Among 14 point defects in crystals that contain gallium, we search for one with a change in volume per atom of −1.04 %, within 0.10 %, calculating each candidate in turn with PBE+D3(BJ) in VASP 6.6.1. Earlier work has calculated the distance to the site's neighbours for all candidates. The table lists them.

| candidate | crystal structure | defect | mean distance to neighbours (Å) |
|---|---|---|---|
| Ga2TeS | P-6m2 | 6.25% Zn, +1.5% biaxial strain in the (0001) plane | 2.561 |
| Ga2SeS | P6_3mc | P-doped, −1.5% biaxial strain in the (0001) plane, cell of 32 atoms | 2.307 |
| GaCuI4 | C2/m | 25% Si | 2.871 |
| Ga2In2Se3S | P3m1 | 16.7% As | 2.396 |
| Ga3InSe4 | P3m1 | Pb-doped, cell of 32 atoms | 2.776 |
| Ga4TeSe3 | P3m1 | Br-doped, cell of 32 atoms | 2.666 |
| Ga2In6Se5S3 | P3m1 | 16.7% Pb | 2.829 |
| GaTe | P6_3/mmc | Sn-doped, cell of 32 atoms | 2.817 |
| GaIn3Se4 | P3m1 | Cl-doped, cell of 32 atoms | 2.741 |
| GaIn3Se3S | P3m1 | 8.33% Sb, −1.5% biaxial strain in the (0001) plane | 2.591 |
| GaInS2 | P6_3mc | Co-doped, cell of 32 atoms | 2.261 |
| GaIn3Te2Se2 | P3m1 | Si-doped, cell of 32 atoms | 2.437 |
| Ga2In2TeSe3 | P3m1 | Cl-doped, cell of 32 atoms | 2.721 |
| GaBPN | P-6m2 | 25% O | 1.920 |

In earlier results for point defects in crystals that contain gallium, candidates whose distance to the site's neighbours is larger mostly have a change in volume per atom that is larger. This guides which one the search tries.

1. First up is Ga2TeS with 6.25% Zn, yielding −0.62 %.
2. Since the value lies above the target, we choose Si-doped GaIn3Te2Se2 for its smaller distance to the site's neighbours, 2.437 Å. Its result is −1.00 %.

The result meets the target of −1.04 %, so this crystal is the answer.